To find the strain along [111] under uniaxial stress that gives BaZrO3 (cubic perovskite) a transverse strain of 0.337 % within 0.070 %, I ran rigid-ion Morse calculations in LAMMPS. The available settings for runs are -2.4, -1.2, +1.2 and +2.4 %, and no others.

Starting at -2.4 % gives 0.745 %. The value so far is too high. Since a crystal that is stretched in one direction usually shrinks across it, the next run was -1.2 %, which gave 0.367 %. The result is within the tolerance. The search is finished after two runs.